Target: a mean nearest-neighbour distance of 2.6363 Å for WTeSe (P-6m2), within 0.0010 Å. Setting: biaxial strain in the (0001) plane. Method: rev-vdW-DF2 in VASP. Calculations are available only at 0, +1, +2 and +3 %.

Run one uses 0 % and gives 2.6303 Å. The current result is too low. It is known that stretching a crystal usually moves its atoms apart. The search therefore moves to +1 %, which gives 2.6366 Å. This is within the tolerance of the target, so the search stops.